Calculations with PBEsol in the unnamed code were used to locate the strain along [0001] under uniaxial stress at which the Fermi velocity of ScTe (NiAs type) came to 3.39 ×10⁵ m/s, within 0.01 ×10⁵ m/s. Only the settings -2.4, -1.2, 0, +1.2 and +2.4 % were available for the calculations.

A first calculation was performed at 0 % and yielded 3.46 ×10⁵ m/s. With the value above the target and only one run available, the direction was unknown. A second run at +1.2 % gave 3.39 ×10⁵ m/s. The target of 3.39 ×10⁵ m/s was thus met within the tolerance, and no further runs were made.